To see where the lattice parameter c of Sc3GaN4 (Pmm2) comes to 6.292 Å within 0.004 Å, I varied the pressure and calculated each case with PBE in VASP 6.6.1. Of all the settings, only 0, 2, 4 and 8 GPa are open to me for runs.

The first calculation was at 0 GPa. It came out at 6.373 Å. The last result was too high, and since pressure usually shortens the lattice parameters, 4 GPa was the sensible next setting. That run gave 6.330 Å. The last two runs, joined by a straight line, point to about 7.5 GPa. I went with 8 GPa, the closest I could do, which gave 6.293 Å. This is close enough to 6.292 Å, and the search ended with that run.